In this section I try to find which of 11 crystals of four elements has a bulk modulus of 36 GPa to within 5 GPa, calculating the bulk modulus of one candidate after another with SevenNet-l3i5+D3(BJ) in SevenNet. The table below gives the mean nearest-neighbour distance for each candidate, taken from earlier calculations.

| candidate | structure | mean nearest-neighbour distance (Å) |
|---|---|---|
| LiGaSeS | I2_12_12_1 | 2.349 |
| ZrHfGe2O8 | I-4m2 | 1.819 |
| Na2Sr2CS | P-6 | 2.775 |
| Gd3YSc4O12 | Pm | 2.126 |
| MgHfTiO5 | C2/m | 1.947 |
| BaSrSn2O4 | P2_1 | 2.221 |
| MgZn4CdTe6 | Cm | 2.672 |
| Bi2Sb2Te3Se3 | Cm | 2.898 |
| Mg7HgSe2S6 | Cm | 2.457 |
| ScGa2InO6 | P-3m1 | 1.989 |
| BaCaHf2O6 | P4/mmm | 2.221 |

The choice of candidates was guided by earlier results for crystals of four elements, which show that those with a larger mean nearest-neighbour distance mostly have a lower bulk modulus.

Starting with Mg7HgSe2S6, the bulk modulus comes out as 56 GPa.

The result is too high, which points to a larger mean nearest-neighbour distance. The next candidate is therefore MgZn4CdTe6, with a mean nearest-neighbour distance of 2.672 Å, and it gives 46 GPa.

According to a straight line through the last two results, a mean nearest-neighbour distance of about 2.887 Å should meet the target. The closest of the remaining crystals is Bi2Sb2Te3Se3, with 2.898 Å, which gives 38 GPa.

Since this result lies within the tolerance, this crystal is the one being looked for, and the search was complete after three runs.